### Search over biaxial strain in the (001) plane for a chosen band gap of Cs2SnPbI6 (P4/m)

Search over biaxial strain in the (001) plane for Cs2SnPbI6 (P4/m): the band gap should come to 0.674 eV within 0.010 eV. Calculations: PBEsol, VASP 6.6.1. Runs are limited to -3, -2, -1 and 0 %.

First run at 0 %: 0.739 eV.

First run at an extreme setting: the value is too high. All remaining settings lie on one side of it. Next is -2 %, with a result of 0.590 eV.

The last two points put the target near -0.9 % on a straight line. Run at -1 %, the nearest available, gives 0.669 eV.

That lies close enough to the target of 0.674 eV, and the search stops here after three runs.

All runs described above are listed below in the order in which they were made.

```
strain (%),band gap (eV)
0,0.739
-2,0.590
-1,0.669
```